## Finding a target band gap among crystals that contain iodine

We look for a crystal with a band gap of 2.1 eV, allowing 0.1 eV, among 8 crystals that contain iodine. One candidate at a time is calculated with rev-vdW-DF2 in Quantum ESPRESSO.

The table below lists the formation energy of each candidate, taken from earlier calculations.

| candidate | structure | formation energy (eV/atom) |
|---|---|---|
| Ga2PI | P3m1 | -0.21 |
| CaSnI2F2 | P4mm | -2.29 |
| CdGe2I6 | P-3m1 | -0.70 |
| NbPI | P-6m2 | -0.30 |
| GePbI2Cl2 | R-3m | -0.87 |
| BaGeI2F2 | R-3m | -1.75 |
| Sb4IN | P3m1 | 0.25 |
| Al2PI | P-6m2 | -0.16 |

Earlier data on crystals that contain iodine show a tendency that helps here. Those with a higher formation energy mostly have a smaller band gap, and the next candidate is chosen accordingly. The search starts with NbPI, which gives 0.0 eV. Because this is too low, we try CaSnI2F2, which has a lower formation energy (-2.29 eV/atom), and obtain 2.1 eV. With this result the search is complete, and this is the crystal that was looked for.